At what biaxial strain in the (100) plane does the minimum direct gap of RbAuSe (Cmcm) reach 2.38 eV, within 0.01 eV? Calculations with r2SCAN in GPAW answer this question. The calculations start from structures relaxed with another method, PBEsol. Runs are possible at 0, +0.8, +1.6 and +2.4 % and at no other setting.

At 0 %, the calculation yields 2.41 eV.
The opening run sat at one end of the range of settings. Its value is too high. This leaves only the settings on one side. The search continues with +0.8 %, which yields 2.38 eV.
This meets the target of 2.38 eV within the tolerance. The search stops after two runs.